### Adjusting biaxial strain in the (001) plane to reach a set volume per atom for Ca3WO6 (P2_1/c)

SevenNet-l3i5 calculations in SevenNet are used to find at which biaxial strain in the (001) plane the volume per atom of Ca3WO6 (P2_1/c) equals 13.49 Å³, within 0.02 Å³. The accessible settings are limited to -0.8, 0, +0.8 and +1.6 %, and no intermediate values can be run.

At 0 %, the first run gives 13.36 Å³. At this stage the value is too low. Given that stretching a crystal usually gives it more volume, +1.6 % is the setting to try next, and it gives 13.63 Å³. Using a straight line through the last two runs, the estimate is about +0.77 %. The nearest setting, +0.8 %, yields 13.49 Å³. This meets the target of 13.49 Å³ within the tolerance, and no further runs are needed after three runs.

All runs described above are listed below in the order in which they were made.

```
strain (%)  volume per atom (Å³)
0                          13.36
1.6                        13.63
0.8                        13.49
```